**Tuning AlNi2 (P-3m1) to a set volume per atom through the biaxial strain in the (11-20) plane**

The volume per atom of AlNi2 (P-3m1) depends on the biaxial strain in the (11-20) plane. Which biaxial strain in the (11-20) plane gives 11.02 Å³, within 0.02 Å³? LDA calculations in VASP are used to find out. Runs are available only at -1, 0, +1 and +2 %.

Starting at 0 % gives 10.88 Å³. The value is too low, and stretching a crystal usually gives it more volume. So +1 % comes next. It gives 11.01 Å³. This meets the target of 11.02 Å³. No further runs.